For AlCl3 (single layer), the question is at which biaxial strain in its plane the band gap reaches 5.407 eV, within 0.010 eV. Calculations with PBE in Quantum ESPRESSO 7.5 answer it one run at a time. Only the following settings can be computed: 0, +1, +2 and +3 %.

A first calculation at 0 % yields 5.471 eV.

The first run already used a setting at one end of the available range, and its result came out too high. That leaves only settings on one side to try, so the next run uses +1 %. It gives 5.407 eV.

This result is within the tolerance, which brings the search to an end.